We sought the strain along [001] under uniaxial stress at which the transverse strain of Ge3Sn3N8 (Pm) reaches −0.6 %, within 0.1 %, using PBE calculations in GPAW. Runs are available at -2, -1, +1 and +2 % and at no other settings.

A calculation at +1 % gives a value of −0.3 %.

Given that a crystal that is stretched in one direction usually shrinks across it, and that the value found so far is too high, the search continues at +2 %. The result there is −0.6 %. This meets the target within the tolerance, and the search is therefore complete.